This entry searches for the biaxial strain in its plane at which WSeS (single layer) has a maximum zone-centre phonon frequency without LO shift of 422.82 cm⁻¹, within 1.00 cm⁻¹. All runs use GFN1-xTB in tblite 0.8.0. Runs are available only at -1.5, 0, +1.5 and +3 %.

At -1.5 %, the first run gives 429.92 cm⁻¹. The first run used the setting at the end of the range, and its value was too high. Only settings on one side remain. The next run uses 0 % and gives 422.35 cm⁻¹. That is close enough to 422.82 cm⁻¹. Search done after two runs. For exactly 422.82 cm⁻¹, interpolation between runs gives about -0.09 %.